Which of 10 films with (010) faces that contain sulfur has an ionisation energy of 5.2 eV, to within 0.1 eV? We calculate the ionisation energy with PBEsol in GPAW 26.7.0, one candidate at a time. We start from values of mean nearest-neighbour distance that were already calculated for every candidate:

```
candidate,crystal structure,film,mean nearest-neighbour distance (Å)
Cd2HgTe2S(010),Imm2,8.9 Å,2.63
NaBS2(010),P2_1/c,8.2 Å,1.99
Ga2SeS2(010),Cc,13.1 Å,2.31
CuBiS2(010),Pnma,9.7 Å,2.32
ZrHfS4(010),P2_1/c,12.5 Å,2.46
Rb2S(010),Pnma,5.0 Å,3.12
BaSnS2(010),–,"12 Å, Ba at the surface",2.68
Ge5Te4S(010),Cm,8.2 Å,2.67
HfSnS3(010),Pnma,5.5 Å,2.45
PdS2(010),Pbca,8.4 Å,2.15
```

To choose the next candidate, we use a trend seen in earlier results for films with (010) faces that contain sulfur: where the mean nearest-neighbour distance is larger, the ionisation energy is mostly lower. The search opens with HfSnS3(010). Its ionisation energy is 5.8 eV. Too high, then, and so the next candidate should have a larger mean nearest-neighbour distance. We take Cd2HgTe2S(010) (2.63 Å) and find 5.2 eV. This value is within the tolerance, so this crystal is the one we wanted.